# Finding the biaxial strain in the (001) plane that gives CuO (P4_2/mmc) a chosen mean nearest-neighbour distance

We want the biaxial strain in the (001) plane at which CuO (P4_2/mmc) has a mean nearest-neighbour distance of 1.942 Å, within 0.001 Å. To find it, runs are made with PBE in VASP 6.6.1. The choice of settings is limited to -4.5, -3, -1.5 and 0 %, and no further values can be calculated.

The search starts at -1.5 %. The result there is 1.953 Å. So far the result is too high. Given that stretching a crystal usually moves its atoms apart, the setting on the side indicated is -3 %, and it yields 1.947 Å. A linear estimate from the last two runs puts the target at roughly -4.3 %. We therefore run at -4.5 %, the closest available setting, and obtain 1.942 Å. The value lies inside the tolerance, so the search finishes with three runs.